Target: an elastic constant C33 of 247.7 GPa for ZnO (wurtzite), within 2.0 GPa. The setting to vary is the biaxial strain in the (0001) plane. All runs use PBEsol in Quantum ESPRESSO. The search is limited to -1.5, -1, -0.5 and 0 %. Runs cannot be made at any other setting.

The first run is at 0 %. It gives 216.3 GPa.

No setting lies past the one used first. That first value was too low. The search can therefore move in one direction only. It moves to −1 %, which gives 236.1 GPa.

The last two runs define a straight line. It meets the target near −1.59 %. The run is made at −1.5 %, the nearest setting, and gives 246.9 GPa.

The result meets the target of 247.7 GPa within the tolerance. The search stops after three runs.

The runs above are summarized in the table below. They are listed in the sequence in which they were run.

| strain (%) | C33 (GPa) |
|---|---|
| 0 | 216.3 |
| −1 | 236.1 |
| −1.5 | 246.9 |